## Search over biaxial strain in the (10-10) plane for a target band gap of La2SO2 (P-3m1)

The aim was to find the biaxial strain in the (10-10) plane at which the band gap of La2SO2 (P-3m1) reached 2.782 eV, within 0.009 eV. This was answered with PBEsol calculations in VASP. Only the settings -1.2, 0, +1.2 and +2.4 % were available for the runs.

The first run, at 0 %, gave 2.969 eV.

The value was too high. With only one run, the direction was unknown, so a second run followed at +2.4 %, giving 2.785 eV.

With this the target was reached within the tolerance. The search took two runs in total.